The question addressed here is which share of Fe replaced by Rh gives MnFe2Si (Heusler) a maximum instantaneous d-shell moment of 3.557 μB, with a tolerance of 0.040 μB. The answer is obtained from PBEsol+DMFT calculations in w2dynamics. Prior to these calculations, all structures were relaxed with PBEsol. The DMFT results are for the paramagnetic state at 600 K. Calculations are available only at the following settings: 0, 12.5, 50 and 100 %.

An initial calculation at 0 % yields 3.009 μB. At the extreme setting used first, the computed value is too low. The remaining settings lie on a single side, and 50 % is taken next. It gives 3.571 μB. This result is within the tolerance, and the search ends after two runs.